For MgGa2GeN4 (I-4), we seek the biaxial strain in the (001) plane at which the density comes to 4.967 g/cm³ within 0.006 g/cm³, using PBE calculations in SIESTA. Calculations are available only at -0.75, 0, +0.75 and +1.5 %, so the answer must be chosen from these settings.

In the first run, at 0 %, the value obtained is 5.020 g/cm³. The value so far is too high. Since stretching a crystal usually lowers its density, the next run uses +1.5 %, which gives 4.952 g/cm³.

Since the runs at 0 % and +1.5 % bracket the target, +0.75 % is tried next and gives 4.984 g/cm³. No available setting meets the target. The results for +0.75 % and +1.5 %, which are neighbouring settings, bracket 4.967 g/cm³, but neither lies within the tolerance. The closer is +1.5 %, with 4.952 g/cm³, and a straight line between the two results reaches 4.967 g/cm³ at about +1.15 %.